The question is which of 11 crystals that contain platinum has a minimum direct gap of 4.3 eV, within 0.1 eV. I calculate the minimum direct gap for one candidate at a time with HSE06@PBE in GPAW 26.7.0. The geometries had been relaxed with PBE before I ran these calculations. I use the known mean atomic mass of each candidate, given in this table:

| candidate | mean atomic mass (u) |
|---|---|
| K2PtH6 (Fm-3m) | 31.0 |
| ZnCdPt2F12 (P-1) | 49.7 |
| PtPbBr6 (R-3m) | 110.2 |
| Sr2PtSO6 (I4/m) | 49.8 |
| Li2PtP2O7 (Imma) | 31.9 |
| CsPt2Se3 (R-3m) | 126.7 |
| Rb2PtS2 (Immm) | 86.0 |
| CsTlPtBr3Cl3 (R3m) | 97.6 |
| Rb2PtBr6 (Fm-3m) | 93.9 |
| Sr3MgPtO6 (R-3c) | 52.6 |
| Li2Pt4BiAsO8 (P4mm) | 75.4 |

I guide the choice by a trend seen in earlier results for crystals that contain platinum: those with a higher mean atomic mass mostly have a smaller minimum direct gap. I begin with K2PtH6 and obtain a minimum direct gap of 5.1 eV. With the result above the target, I go to a higher mean atomic mass and calculate Sr3MgPtO6 (52.6 u). It gives 4.3 eV. This crystal is the one I was looking for, so the search ends here.